Which of 11 crystals that contain calcium has a formation energy of -0.517 eV/atom, within 0.100 eV/atom? The formation energy is calculated with PBE in VASP, one candidate at a time.

Already known for all candidates is the mean atomic mass, listed here:

| candidate | structure | mean atomic mass (u) |
|---|---|---|
| CaRu2Ge2 | I4/mmm | 77 |
| Ca4NiPd4As5 | Cmcm | 73 |
| SrCa5 | C2/m | 48 |
| BaCaLuAsO6 | F-43m | 52 |
| CaSeO4 | I4_1/a | 31 |
| Ca2CoNi2Ge2 | Pmma | 57 |
| CaLa2Ti | P-3m1 | 91 |
| SrCaZrTiO6 | P4/n | 36 |
| Ca2PdO3 | Immm | 39 |
| BaCaCd2O4 | P4/mmm | 58 |
| CaZnCr4S8 | F-43m | 41 |

For crystals that contain calcium, mean atomic mass and formation energy mostly rise together in earlier results. A higher mean atomic mass thus points to a higher formation energy. This rule is limited to crystals that contain calcium.

The search begins with CaLa2Ti. The result is 0.290 eV/atom. Too high. Next comes Ca4NiPd4As5, whose mean atomic mass is lower at 73 u. Its result is -0.865 eV/atom. A linear estimate from the last two results points to a mean atomic mass of about 78 u. The closest candidate left is CaRu2Ge2, with 77 u. Its result is -0.489 eV/atom. This crystal meets the target. No further candidates are needed.